The task is to find which of 16 crystals of two elements has a band gap of 4.56 eV, to within 0.20 eV. We work through the candidates one by one. The calculations use revPBE in the unnamed plane-wave code. The following table lists the mean atomic mass of the candidates, which is already known.

| candidate | mean atomic mass (u) |
|---|---|
| ZrC (NiAs type) | 51.62 |
| KCl (CsCl type) | 37.27 |
| SnS (Cmcm) | 75.38 |
| SiO2 (P4_12_12) | 20.03 |
| LuH2 (fluorite) | 59.00 |
| InSb (zinc blende) | 118.29 |
| SiF4 (I-43m) | 20.82 |
| CoSi2 (fluorite) | 38.37 |
| CdF2 (fluorite) | 50.14 |
| Li2O (antifluorite) | 9.96 |
| GaAs (zinc blende) | 72.32 |
| AlN (zinc blende) | 20.49 |
| ZnF2 (rutile) | 34.46 |
| Rb2S (antifluorite) | 67.67 |
| TaC (rock salt) | 96.48 |
| ZnTe (zinc blende) | 96.49 |

Among crystals of two elements, a higher mean atomic mass mostly goes with a smaller band gap. This is known from earlier results. It guided my choice.

First we calculate ZrC. It gives 0.00 eV. The result is below the target. The next candidate should have a lower mean atomic mass. We choose Li2O, at 9.96 u. It gives 5.01 eV. A linear estimate from the last two results gives a mean atomic mass of about 13.70 u. SiO2 is the closest of the remaining candidates, with 20.03 u. It gives 5.62 eV. The result for SiO2 moved away from the target. This goes against the rule of thumb. So mean atomic mass is not all that counts. We continue the search. Since the result is too high, we look for a higher mean atomic mass. KCl has 37.27 u. Its result is 4.53 eV. The value is close enough to 4.56 eV. This crystal is the answer.